The task: among 12 crystals that contain phosphorus, find one with a band gap of 1.042 eV, within 0.050 eV. Each candidate takes a PBE+SOC calculation in GPAW, run one after another. The structures used here come from an earlier relaxation with PBEsol, a different method.

This table lists the known mean atomic mass of each candidate.

| candidate | structure | mean atomic mass (u) |
|---|---|---|
| Ga4InSb2P3 | Cm | 73.0 |
| Nb2AsP | Imm2 | 72.9 |
| Ga2SbP | P3m1 | 73.0 |
| CdSnP2 | I-42d | 73.3 |
| GaInAsP | Pmm2 | 72.6 |
| Al2AsP | R3m | 40.0 |
| In2SbP | P3m1 | 95.6 |
| AlInAsP | Pmm2 | 61.9 |
| In2AsP | R-3m | 83.9 |
| GaInAsP | P3m1 | 72.6 |
| Al4As3P | P-43m | 45.5 |
| InSbAsP | Pmm2 | 85.6 |

Among crystals that contain phosphorus, a higher mean atomic mass mostly goes with a smaller band gap, according to earlier results. This helps us choose.

First comes CdSnP2: 0.427 eV.

The result is below the target, so we move to a lower mean atomic mass. The crystal AlInAsP, at 61.9 u, gives 1.070 eV.

This crystal meets the target within the tolerance, and the search ends after two runs.